# Finding the share of Hf replaced by Nb that gives ZrHfCN (P3m1) a chosen volume per atom

For ZrHfCN (P3m1), which share of Hf replaced by Nb gives a volume per atom of 12.437 Å³? Within 0.030 Å³ is close enough. Calculations with PBE in CP2K 2026.2 will tell. Calculations can be run at 0, 33.3, 66.7 and 100 %, and at no other setting.

Run one, at 66.7 %, returns 12.033 Å³. The value is below the target. To find out which way to move, we add a run at 100 %. This gives 11.829 Å³. Fit a straight line to the last two points. It meets the target at about 1 %. So the next run is at 0 %, the nearest setting, and gives 12.418 Å³. The result falls within the tolerance. No further runs are needed.